Among 12 films with (11-20) faces, I searched for an ionisation energy of 3.304 eV within 0.100 eV, running PBE in VASP for one candidate at a time. All calculations use structures relaxed previously with LDA. The band gap of each candidate is known from earlier calculations:

| candidate | crystal structure | film | band gap (eV) |
|---|---|---|---|
| MgSnTeS(11-20) | R3m | 18.3 Å | 0.47 |
| NaAlSeS(11-20) | R3m | 12.6 Å | 2.01 |
| LiAsO3(11-20) | R-3 | 9.6 Å | 2.95 |
| Al2CO(11-20) | P-6m2 | 3.4 Å | 2.23 |
| Pb2TeSe(11-20) | R-3m | 8.8 Å | 0.88 |
| Pb3TeSeS(11-20) | P3m1 | 8.6 Å | 1.03 |
| Si2Ge3Sn(11-20) | P3m1 | 8.0 Å, H-capped | 1.16 |
| CdHgSeS(11-20) | P3m1 | 4.2 Å | 1.87 |
| MgGeO3(11-20) | R-3 | 9.8 Å | 2.79 |
| NaNbO3(11-20) | R3c | 10.8 Å | 2.66 |
| YScAlN3(11-20) | P3m1 | 4.7 Å | 0.63 |
| Y3C2Br(11-20) | P-3m1 | 7.2 Å | 0.44 |

The choice is guided by earlier results for films with (11-20) faces, where a larger band gap mostly came with a higher ionisation energy.

Starting with NaAlSeS(11-20), the ionisation energy comes out as 4.856 eV. Too high. Moving to a smaller band gap, I ran Pb3TeSeS(11-20) (band gap 1.03 eV) and got 4.620 eV. The result is too high. Y3C2Br(11-20), whose band gap is 0.44 eV and so smaller, gives 2.572 eV. Linear estimate from the last two points: band gap about 0.65 eV. Nearest candidate left: YScAlN3(11-20) at 0.63 eV. Result: 3.373 eV. This crystal meets the target within the tolerance. Total: four runs.